**Tuning the biaxial strain in the (001) plane to reach a chosen density in Ni3IrSi2Ge2 (Pm)**

The goal is a density of 8.911 g/cm³ for Ni3IrSi2Ge2 (Pm), within 0.020 g/cm³. We look for the biaxial strain in the (001) plane that gives it. The runs use PBEsol in Quantum ESPRESSO. The catch is that runs exist for 0, +1, +2 and +3 % and for nothing in between.

The first run is at 0 %. It gives 9.028 g/cm³.

The value came out too high. What we know is that stretching a crystal usually lowers its density. So +2 % is the sensible next step. It gives 8.863 g/cm³.

The last two runs define a straight line. That line reaches the target around +1.4 %. So we go to +1 %, which gives 8.945 g/cm³.

The target 8.911 g/cm³ lies between the results for +1 % and +2 %. These two are neighbours among the settings. Neither result is within the tolerance. The closest is +1 %, with 8.945 g/cm³. A straight line between the two results reaches the target at about +1.4 %.